Screening crystals of three elements for a target band gap

We screen 13 crystals of three elements for a band gap of 5.6 eV, within 0.2 eV, calculating one candidate after another with HSE06 in VASP 6.6.1. Before the calculations, each structure was relaxed with r2SCAN. The candidates, with their known mean atomic mass:

| candidate | mean atomic mass (u) |
|---|---|
| Sc5GaAs6 (P4/mmm) | 62.00 |
| LiScO2 (I4_1/amd) | 20.97 |
| GaAgTe2 (P-4m2) | 108.20 |
| Al5Sb2P3 (Cm) | 47.14 |
| Ag3BiTe4 (C2/m) | 130.37 |
| SrInSn (P6_3/mmc) | 107.05 |
| BaCuO2 (Pmma) | 58.22 |
| MgNb2S4 (Pnnm) | 48.34 |
| ZnBe3Se4 (P-43m) | 51.04 |
| Mg3Hg2O5 (R-3m) | 55.41 |
| LaCuO3 (R-3c) | 50.09 |
| NbRhSn (half-Heusler) | 104.84 |
| ZnSiO3 (R3c) | 28.29 |

Earlier results for crystals of three elements show that those with a higher mean atomic mass mostly have a smaller band gap, which guides the choice.

The first candidate is SrInSn, with a band gap of 0.0 eV.

To raise the result, LiScO2 is chosen for its lower mean atomic mass of 20.97 u. It gives 5.7 eV.

The result is within tolerance, and the search ends with this crystal after two runs.